Sought here is the pressure at which AuSbSeS (Amm2) attains a lattice parameter a of 3.8766 Å, within 0.0010 Å, as calculated with PBE in CP2K. Calculations can only be run at 0, 0.5, 1 and 2 GPa.

With the first setting, 1 GPa, the value is 3.8665 Å. Because pressure usually shortens the lattice parameters, a value that is too low calls for a move toward 0.5 GPa. The run there gives 3.8736 Å. Still short of the target after a step in the right direction, the search moves on to 0 GPa, which gives 3.8810 Å. No setting reaches the target. The results for the neighbouring settings 0 GPa and 0.5 GPa lie on either side of 3.8766 Å, but neither is within the tolerance. Closest is 0.5 GPa, at 3.8736 Å. A straight line between the two results crosses 3.8766 Å at about 0.30 GPa.